At which strain along [11-20] under uniaxial stress does the volume per atom of Hf3Ti2N5 (R-3m) reach 10.934 Å³, give or take 0.005 Å³? Calculations with MACE-MPA-0 in MACE 0.3.16 can answer that. The choice is limited to the settings that can actually be calculated, namely -1, -0.5, 0, +0.5 and +1 %.

At −1 %, the first calculation comes out at 10.841 Å³. Physics gives a clear hint here, since stretching a crystal usually gives it more volume. As the value so far is too low, the next step is 0 %, which yields 10.887 Å³. A straight line through the last two runs reaches the target at about +1.02 %. The nearest available setting is +1 %, which gives 10.932 Å³. This meets the target of 10.934 Å³ within the tolerance, so no further runs are needed. In all, the search took three runs.